Target: a strain normal to the plane of -1.07 % for ZrHf4C5 (R-3m), within 0.10 %. Parameter: biaxial strain in the (0001) plane. Method: PBE in SIESTA. Permitted settings for the runs: -2, -1, +1 and +2 %.

The search starts at -2 %, with a result of 1.08 %.

The last value is too high. Because a crystal that is stretched in a plane usually gets thinner across it, the search moves to -1 %. The result there is 0.54 %.

A straight line through the last two runs reaches the target at about +2.0 %. The nearest available setting is +2 %, which gives -1.05 %.

This meets the target of -1.07 % within the tolerance, and the search stops here.